The target is a density of states near the Fermi level of 0.429 states/eV per atom, within 0.005 states/eV per atom. The candidates are 11 crystals of space group C222 that contain tin. They are calculated one after the other with r2SCAN in VASP.

Earlier calculations give the mean nearest-neighbour distance for each candidate. The values are listed below.

| candidate | mean nearest-neighbour distance (Å) |
|---|---|
| CoNiSn8 | 2.6826 |
| AuSn2Bi2 | 2.9528 |
| CoAgSn8 | 2.6960 |
| NiAuSn8 | 2.7248 |
| AuSn2Sb2 | 2.8332 |
| NiAgSn8 | 2.7241 |
| CoAuSn8 | 2.6979 |
| NiPdSn8 | 2.7176 |
| AuPdSn8 | 2.8103 |
| AgAuSn8 | 2.8977 |
| Sn5Pb3 | 3.0860 |

Among crystals of space group C222 that contain tin, those with a larger mean nearest-neighbour distance mostly have a higher density of states near the Fermi level. We use this trend to choose the next candidate. We start with AuPdSn8, which gives 0.362 states/eV per atom. Too low. Next comes AgAuSn8, whose mean nearest-neighbour distance is larger at 2.8977 Å. Its result is 0.428 states/eV per atom. Its result lies within the tolerance of the target value, 0.429 states/eV per atom. This crystal is the one sought.